Among 15 crystals that contain potassium, the aim was to find one with a minimum direct gap of 6.60 eV within 0.20 eV. The minimum direct gap was calculated for one candidate at a time with MS2 in GPAW. Before the properties were calculated, each structure had been relaxed at the PBE level.

For all candidates, the mean atomic mass had been determined previously. The values are listed below.

| candidate | mean atomic mass (u) |
|---|---|
| K2SnCl6 (Fm-3m) | 45.5 |
| KLi4Ag3S4 (P-43m) | 43.2 |
| KMgAs (P4/nmm) | 46.1 |
| KAuSeO6 (P312) | 45.7 |
| RbKZn2F6 (Fm-3m) | 36.9 |
| K2HgSiSe4 (I-4) | 77.8 |
| KAu3O2 (P-3m1) | 110.3 |
| KTlF4 (I4/mcm) | 53.2 |
| K2CdSiSe4 (I-4) | 66.8 |
| RbKCa2F6 (Fm-3m) | 31.9 |
| KCl (CsCl type) | 37.3 |
| KCl (rock salt) | 37.3 |
| K2Na2PBr (P4mm) | 39.2 |
| RbKMg2F6 (Fm-3m) | 28.7 |
| KLiHI (P4mm) | 43.5 |

Candidates were selected using the trend found earlier for crystals that contain potassium: a higher mean atomic mass mostly came with a smaller minimum direct gap.

A first calculation for RbKZn2F6 yielded a minimum direct gap of 3.80 eV. The result was too low, so a crystal with a lower mean atomic mass was chosen next: RbKMg2F6, with a mean atomic mass of 28.7 u. It gave 7.43 eV. A straight line through the last two results placed the target at a mean atomic mass of about 30.6 u. Of the remaining candidates, RbKCa2F6 came closest (31.9 u) and gave 6.70 eV. With this result, the crystal that was looked for had been found.